Target: a density of 6.208 g/cm³, within 0.070 g/cm³. Candidates: 11 crystals that contain oxygen. Each is calculated in turn with SevenNet-l3i5+D3(BJ) in SevenNet.

The table lists the mean atomic mass of all candidates, known beforehand.

```
candidate          structure  mean atomic mass (u)
Sc2AlBiO6              P-6m2                 42.19
LaScTa2O8                I-4                 56.15
MgTiO3      cubic perovskite                 24.03
ZrGeO4                  Cmmm                 37.98
Li2TaNbO6                 R3                 38.37
Zr3HfO8                I-42m                 48.35
BaZrO3      cubic perovskite                 55.31
Zr2SiGeO8                 Pm                 34.26
YGa2InO6               P-3m1                 43.92
ZrHfSiGeO8                Pm                 41.54
ZnSnO3                  C2/m                 46.42
```

Among crystals that contain oxygen, those with a higher mean atomic mass mostly have a higher density. The search uses this.

Starting with MgTiO3 gives a density of 3.582 g/cm³. Below the target. A higher mean atomic mass is needed, so Zr3HfO8 comes next, with 48.35 u. Its result is 7.053 g/cm³. A straight line through the last two results puts the target at a mean atomic mass of about 42.43 u. Of the candidates left, Sc2AlBiO6 comes nearest, with 42.19 u. It gives 5.449 g/cm³. The last two results, joined by a straight line, point to a mean atomic mass of about 45.10 u. YGa2InO6, at 43.92 u, is the closest left. It gives 5.988 g/cm³. The result is below the target. ZnSnO3 has a higher mean atomic mass (46.42 u) and is tried next. It gives 6.173 g/cm³. This is the crystal searched for. The search ends.